The aim is to find the share of Si replaced by Ge at which SiO2 (P4_2/mnm) has a band gap of 1.598 eV, to within 0.200 eV. I use PBEsol in GPAW. Before these calculations, all structures were relaxed with LDA. Available settings: 0, 25, 50, 75 and 100 %. Calculations at other settings are not possible.

My first run is at 0 %. It gives 5.401 eV.

My first run used the setting at one end of the range, and its result came out too high. That leaves only settings on one side, so I ran 50 % next, which gives 3.083 eV.

A linear estimate from the two latest runs gives about 82 %. The closest setting I can use is 75 %. It gives 2.337 eV.

Drawing a straight line through the last two results puts the target near 100 %. At 100 %, the nearest setting, I obtain 1.641 eV.

That is within the tolerance, so the search ends here.